**Finding the share of Sr replaced by Pb that gives SrTe (rock salt) a desired Poisson's ratio**

The question addressed here is at which share of Sr replaced by Pb the Poisson's ratio of SrTe (rock salt) reaches 0.24, within 0.01, and it is answered by PET-OMAD-S calculations in UPET. Calculations are available only at 0, 25, 75 and 100 %, so the answer can be given only in terms of these settings.

The first setting tried is 100 %, which gives 0.29. The opening run used a setting at the limit of the range, and its value turned out to be too high. This left only one side of the range open, so the search moved on to 75 %, where the value was 0.27.

A linear estimate based on the last two runs puts the target near 37 %. Since the closest setting available is 25 %, the run is made there, with a result of 0.26. The last step went in the right direction but not far enough, so the next run is made further on, at 0 %, giving 0.24. No further calculation is required, as this result already lies within the tolerance.